For Hf2Sn2TeS7 (Cm), the pressure is sought at which the density equals 5.79 g/cm³, with a tolerance of 0.04 g/cm³. The values are obtained from calculations with PET-OMAD-S in UPET. Results can be obtained at 0, 2, 4 and 6 GPa, and at no other settings.

The first run, at 4 GPa, gives 6.01 g/cm³. The result so far is too high. The relation that pressure raises the density determines the side on which the search continues, and the calculation at 0 GPa yields 5.51 g/cm³. Drawing a straight line through the two most recent runs gives an estimate of about 2.2 GPa. Of the available settings, 2 GPa lies nearest, and the run there gives 5.78 g/cm³. The target is thereby reached within the tolerance, and the search closes after three runs.